This search goes through 11 crystals that contain aluminium until one reaches a density of 2.1 g/cm³ within 0.3 g/cm³. Calculations use PBE in the unnamed code, one candidate at a time.

Known values of the mean atomic mass for the candidates:

```
candidate,structure,mean atomic mass (u)
Ta3BeAl,Pm-3m,115.8
TaAl2O5,C2/m,39.4
Li2AlH5,P3m1,5.7
SrAl3O2,P6/mmm,33.4
AlIn3,I4/mmm,92.9
Ti5AlN6,P4/mmm,29.2
Y2AlN3,R-3m,41.1
AlIn2As3,I-4m2,80.2
AlH2,P-3m1,9.7
Ta2AlN2,P6/mmm,83.4
AlIn2N3,P1,49.8
```

Previous results for crystals that contain aluminium show mean atomic mass and density rising together in most cases, with a higher mean atomic mass usually paired with a higher density. This guides the selection.

The first candidate is AlIn2As3, with a density of 4.9 g/cm³.

The result is above the target. We move to a lower mean atomic mass and try Y2AlN3 (41.1 u), which gives 3.6 g/cm³.

That is too high, so a crystal with a lower mean atomic mass comes next: Ti5AlN6, with a mean atomic mass of 29.2 u. It gives 5.1 g/cm³.

The result for Ti5AlN6 moved away from the target, against the rule of thumb, so the mean atomic mass is not all that counts. Since the value is too high, we choose Li2AlH5, whose mean atomic mass is lower at 5.7 u. The result is 1.1 g/cm³.

A straight line through the last two results puts the target at a mean atomic mass of about 11.6 u. Of the remaining candidates, AlH2 comes nearest (9.7 u) and gives 1.9 g/cm³.

This crystal meets the target of 2.1 g/cm³ within tolerance, so the search stops.